# Screening crystals that contain arsenic by effective hole mass

Using VASP at the PBE+D3(BJ) level, we looked for a crystal among 14 crystals that contain arsenic whose effective hole mass is 0.29 mₑ, within 0.02 mₑ, one calculation at a time. Relaxation of the structures had been done with PBEsol ahead of these runs.

The table gives the band gap of each candidate, taken from earlier calculations.

| candidate | structure | band gap (eV) |
|---|---|---|
| GaBSbAs | R3m | 0.6 |
| AlGa2As3 | P-4m2 | 0.8 |
| Al4AsP3 | Cm | 1.5 |
| Al2GaSb2As | Cm | 0.4 |
| Al3SbAsP | Pmm2 | 0.7 |
| AlGa4As4P | I-4m2 | 1.0 |
| Al2Ga3InAs6 | P31m | 0.5 |
| Al2AsP | Cc | 1.5 |
| SiGeAs2O | Cc | 0.7 |
| Al3As2P | Imm2 | 1.4 |
| AlGaInAs3 | Imm2 | 0.5 |
| Cd2As3I | C2/c | 0.8 |
| AlGa4SbAs4 | I-4m2 | 0.4 |
| Al2GaAsP2 | Cm | 1.4 |

Among earlier results for crystals that contain arsenic, those with a larger band gap mostly have a larger effective hole mass, which guides the choice here.

For AlGa4As4P, the first candidate, the effective hole mass is 0.14 mₑ. Too low. A larger band gap should help, so Al3As2P (1.4 eV) comes next, giving 0.28 mₑ. So this is the one, and the search is complete after two runs.